This search targets a lattice parameter c of 7.40 Å (within 0.01 Å) for Sr2Tl2PN (Pmmm) by varying the pressure. All runs use PBE in SIESTA 5.4.2. The settings available to me were 0, 0.5, 1 and 2 GPa, and I have no results in between.

I start at 0 GPa and obtain 7.52 Å. At this point my result was too high. It is known that pressure usually shortens the lattice parameters, so the next setting I chose was 1 GPa, and it yielded 7.40 Å. This is close enough to 7.40 Å to meet the tolerance, and I stopped there.